We want the volume per atom of GaNi5P (P4/mmm) to come to 11.16 Å³, within 0.02 Å³, by changing the biaxial strain in the (100) plane. Calculations with r2SCAN+rVV10 in the unnamed plane-wave code show when it does. Only the settings -1.6, -0.8, 0, +0.8 and +1.6 % are available for runs.

Start with -0.8 %: the result is 11.06 Å³. The current value is too low. Since stretching a crystal usually gives it more volume, we choose 0 %, and the result is 11.15 Å³. This is within the tolerance, so the search stops here.